For InSe (R3m), the aim was to find the share of In replaced by Al at which the lattice parameter b reaches 4.027 Å, to within 0.010 Å. The calculations were made with r2SCAN+D3(BJ) in VASP 6.6.1. Only the settings 0, 25, 50, 75 and 100 % can be run, and no values in between.

I began at 50 %, which gave 3.852 Å.

This value is too low. As one run does not show which way to go, I tried 25 % next, which gave 3.938 Å.

The direction was right, though the step was too small. A run further on, at 0 %, gave 4.024 Å.

As this is within the tolerance, no further runs were needed. The search took three runs in total.